This search covers 11 crystals that contain molybdenum and targets a minimum direct gap of 1.221 eV within 0.020 eV. The minimum direct gap is calculated for each candidate in turn, with vdW-DF-cx in SIESTA 5.4.2. We used structures previously relaxed at the PBE+D3(BJ) level. The mean atomic mass is already known for each candidate and is listed below.

\begin{tabular}{lrr}
\hline
candidate & structure & mean atomic mass (u) \\
\hline
WMo3S8 & Imm2 & 61 \\
W3MoS8 & Imm2 & 75 \\
WMoSe2S2 & Pm & 84 \\
W2Mo2Se3S5 & P3m1 & 80 \\
WMo3Se4S4 & Pm & 76 \\
WMoSe3S & P3m1 & 91 \\
WMoS4 & C2/m & 68 \\
WMoSeS3 & Pm & 76 \\
WMoSeS3 & Cm & 76 \\
WMoS4 & Cm & 68 \\
MoSeS & P-3m1 & 69 \\
\hline
\end{tabular}

In earlier results for crystals that contain molybdenum, candidates with a higher mean atomic mass were mostly those with a smaller minimum direct gap. This informs which one we try next. The first result, for W2Mo2Se3S5, is 0.656 eV. Since the value falls short, we try WMo3S8, whose mean atomic mass is lower at 61 u. It gives 1.551 eV. The result is above the target. Next is MoSeS, with a higher mean atomic mass of 69 u, giving 1.601 eV. The result for MoSeS breaks the rule of thumb, a reminder that the mean atomic mass is not the only factor. The search continues. To bring the value down, the search moves to a higher mean atomic mass and takes WMo3Se4S4 (76 u), which gives 1.221 eV. This is the crystal we were after, which completes the search.